The question is which of 13 crystals that contain gallium has a band gap equal to 2.13 eV to within 0.20 eV. Candidates are calculated one after another with rSCAN, using VASP. The mean nearest-neighbour distance of each candidate, known from earlier calculations, is listed below.

| candidate | mean nearest-neighbour distance (Å) |
|---|---|
| Ga3AsN4 (P3m1) | 1.952 |
| Ga5Sb4As (I-4m2) | 2.609 |
| GaAg2 (P-62m) | 2.749 |
| Sc2GaInN4 (I-4m2) | 2.168 |
| Li2AlGaO4 (C2/m) | 1.967 |
| Ga3AlAs4 (P-43m) | 2.457 |
| AlGaAg2O4 (C2/m) | 2.068 |
| Li2GaAu (F-43m) | 2.674 |
| ScAlGaInO6 (R3) | 1.946 |
| GaSb (zinc blende) | 2.657 |
| ScAlGa2N4 (Pm) | 1.930 |
| Al2GaInP4 (R3m) | 2.381 |
| AlGaBiAs (Pmm2) | 2.563 |

Selection rule, valid for crystals that contain gallium: a larger mean nearest-neighbour distance mostly indicates a smaller band gap, according to earlier results.

The first candidate is Ga5Sb4As. Its band gap is 0.27 eV. Since the value falls short of the target, the search moves to a smaller mean nearest-neighbour distance. Al2GaInP4, at 2.381 Å, gives 1.53 eV. Below target. Selecting a smaller mean nearest-neighbour distance: Sc2GaInN4, mean nearest-neighbour distance 2.168 Å, result 2.08 eV. This crystal meets the criterion, which concludes the search.